The question was which of 12 crystals that contain indium reaches a band gap of 1.262 eV within 0.070 eV, and we answered it by calculating one candidate at a time with PBE in GPAW. The geometries used here come from earlier relaxations with PBEsol. The mean atomic mass, already known for every candidate, is listed below.

```
candidate           mean atomic mass (u)
TaInGe2O6 (P4/mmm)                 53.70
In4As3P (Pmm2)                     89.38
InP (wurtzite)                     72.90
Al2InAsP2 (Imm2)                   50.94
In4SbAsP2 (Pm)                     89.74
ScIn3O6 (Cm)                       48.54
GaInAsP (Pmm2)                     72.61
Na3YIn2S6 (C2/m)                   48.32
Al2In2Sb2PN (P3m1)                 71.51
GaIn5SbAs5 (Cm)                    95.02
GaInN2 (R-3m)                      53.14
InAgO2 (P6_3/mmc)                  63.67
```

Among crystals that contain indium, a higher mean atomic mass has mostly gone with a smaller band gap in earlier results, and this guides which candidate to try.

For GaInAsP, the first candidate, the band gap is 0.365 eV. This is too low, so we turned to a crystal with a lower mean atomic mass: GaInN2, whose mean atomic mass is 53.14 u, gives 0.614 eV. Too low, so a lower mean atomic mass was needed next. Na3YIn2S6, with a mean atomic mass of 48.32 u, yields 2.138 eV. A straight line through the last two results puts the target at a mean atomic mass of about 51.09 u. Of the remaining candidates, Al2InAsP2 (50.94 u) comes nearest, and it gives 1.247 eV. This is within the tolerance, so the crystal sought has been found after four runs.